The mean nearest-neighbour distance of CsPH2O4 (P2_1/m) is to reach 1.458 Å, within 0.001 Å, by choice of the strain along [001] under uniaxial stress. Runs use r2SCAN in the unnamed plane-wave code. Runs are possible only at the following settings: -4.5, -3, -1.5 and 0 %.

First run at 0 %: 1.468 Å. The current value is too high. It is known that stretching a crystal usually moves its atoms apart. The next setting is therefore -1.5 %, giving 1.465 Å. Taking the last two runs as a straight line, the target falls at about -5.0 %. The closest setting available, -4.5 %, yields 1.457 Å. This meets the target within the tolerance. The search ends after three runs.